Using SevenNet-0 in SevenNet, the maximum zone-centre phonon frequency without LO shift is calculated for one candidate after another, in order to find which of 14 crystals of space group C2/m reaches 676.6 cm⁻¹ within 20.0 cm⁻¹. For each candidate, the already known mean atomic mass is listed below.

```
candidate    mean atomic mass (u)
Hf4CN3                       96.0
Y6ScAlN8                     44.8
Sc2AlCu3O6                   33.6
Al5NiCu2Rh2                  52.7
Sr2SiN2Cl2                   43.2
ZrHfO4                       55.6
Zn2Al3                       42.3
BaYbMg4Bi4                  124.4
Cr2GaAuO4                    54.3
Zr4CN3                       52.4
CoW7                        168.2
Pb2OF5                       65.7
Ti4CN3                       30.7
YScGa6N8                     41.5
```

Among crystals of space group C2/m, the maximum zone-centre phonon frequency without LO shift has in earlier results mostly fallen as the mean atomic mass rises, and the search is guided accordingly. The first crystal calculated is Cr2GaAuO4, with a result of 577.5 cm⁻¹. To raise the result, the search moves to a lower mean atomic mass: YScGa6N8, with 41.5 u, gives 671.5 cm⁻¹. The result matches the target of 676.6 cm⁻¹ within the tolerance, so this crystal is the one looked for, found after two runs.